**Adjusting biaxial strain in the (10-10) plane to reach a target strain normal to the plane for MnTe (wurtzite)**

This search looks for the biaxial strain in the (10-10) plane at which the strain normal to the plane of MnTe (wurtzite) equals -1.7 % within 0.2 %. Each run is a PBEsol calculation in VASP 6.6.1. The workflow only runs at a fixed set of settings, so I can choose among -2, -1, +1 and +2 % and no other values.

The first run, at +1 %, gives -1.2 %.

At this point the result was too high. It is known that a crystal that is stretched in a plane usually gets thinner across it, so the next run used +2 % and gave -2.4 %.

This search found no setting within the tolerance. The target, -1.7 %, lies between the results of the neighbours +1 % and +2 %. I keep +1 % as the closest, with -1.2 %, and a linear estimate between the two gives about +1.4 %.